The aim is to find the pressure at which AlFePtRh (Pmmm) has a lattice parameter b of 3.9853 Å (tolerance 0.0010 Å). Calculations were run with PBEsol in VASP 6.6.1. The available settings are limited to 0, 1.5, 3 and 4.5 GPa.

A first calculation at 3 GPa returns 3.9773 Å.

It is known that pressure usually shortens the lattice parameters. As the value at this point was too low, 0 GPa was chosen next and returned 3.9946 Å.

The last two runs, joined by a straight line, point to about 1.6 GPa. Taking the nearest available setting, 1.5 GPa, gives 3.9859 Å.

As this is close enough to the target of 3.9853 Å, no further runs were needed.